# Searching over the biaxial strain in the (100) plane to reach a target band gap for LiTaO3 (Cmcm)

We searched for the biaxial strain in the (100) plane at which LiTaO3 (Cmcm) had a band gap of 3.680 eV, allowing a deviation of 0.005 eV. All runs used PBEsol in VASP. We could only run calculations at -3, -2, -1 and 0 %, so we limited the search to these settings.

The first run, at 0 %, gave 3.645 eV.

We had started at one end of the range, and the result there was already too low. Because no setting lay further out on that side, the search could only continue in the other direction. The next run used -2 % and returned 3.712 eV.

We drew a straight line through the last two results. It crossed the target at about -1.0 %, so we ran the nearest available setting, -1 %, and got 3.678 eV.

This was within the tolerance, so the search stopped here.

Here are all of the runs from this walkthrough, listed in the order they were made.

| strain (%) | band gap (eV) |
|---|---|
| 0 | 3.645 |
| -2 | 3.712 |
| -1 | 3.678 |